To see where the surface energy of Ti2N (I4_1/amd) comes to 2.143 J/m² within 0.002 J/m², I varied the thickness of a film with (001) faces and calculated each case with PBEsol in VASP 6.6.1. Runs are possible only at 4.4, 6.6, 8.8 and 11 Å.

I started at 4.4 Å and got 1.962 J/m². The value from my first run was too low, and that run had used the last setting available in that direction. That left one side only, so I tried 8.8 Å and got 2.142 J/m². This meets the target of 2.143 J/m² within the tolerance, and I ended the search after two runs.